### Finding the biaxial strain in the (001) plane at which ScTaPb2O6 (Pmm2) attains a chosen in-plane stress

This section concerns the biaxial strain in the (001) plane needed for the in-plane stress of ScTaPb2O6 (Pmm2) to reach −1.3 GPa, within a tolerance of 0.2 GPa. I ran PBEsol calculations in ABINIT 10.8.3 at successive settings. Calculations can be carried out only at the following settings: -1, -0.5, +0.5 and +1 %.

I began at +0.5 % and obtained 1.2 GPa. The value obtained so far was too high. Since more stretching needs more tensile stress, I chose −0.5 % as the next setting, which gave −1.2 GPa. The value at −0.5 %, −1.2 GPa, satisfies the target. This required two runs altogether.